Finding the biaxial strain in the (001) plane that gives TiTaSiGe (Pmmm) a chosen mean nearest-neighbour distance

Which biaxial strain in the (001) plane gives TiTaSiGe (Pmmm) a mean nearest-neighbour distance of 2.5764 Å? The tolerance is 0.0009 Å. Runs with PBEsol in VASP settle this. The permitted settings are -4.5, -3, -1.5 and 0 %. Runs at other settings are not possible.

A first calculation at −1.5 % yields 2.5783 Å. The result is too high. A second point is needed to find the direction. At −4.5 % the value is 2.5934 Å. The last change made matters worse. The setting 0 % lies on the other side. It yields 2.5761 Å. This is close enough to the target. No further runs are needed. By interpolation, the value of 2.5764 Å lies at about −0.20 %.